**Finding the share of Ti replaced by Zr at which TiCoSb (half-Heusler) reaches a target lattice parameter a**

Here the task is to tune the share of Ti replaced by Zr until the lattice parameter a of TiCoSb (half-Heusler) is 6.07 Å, within 0.01 Å. The runs are done with r2SCAN in the unnamed code. The settings you can choose from are 0, 25, 50, 75 and 100 %, and nothing in between can be run.

Our first run is at 25 %. The result is 5.91 Å.

We are below the target. To find out which direction helps, we run at 75 % as well, which gives 6.02 Å.

Fitting a straight line through the last two runs gives about 98 % for the target. The next run is therefore at 100 %, the nearest available setting, and gives 6.07 Å.

That meets the target of 6.07 Å within the tolerance, and the search ends.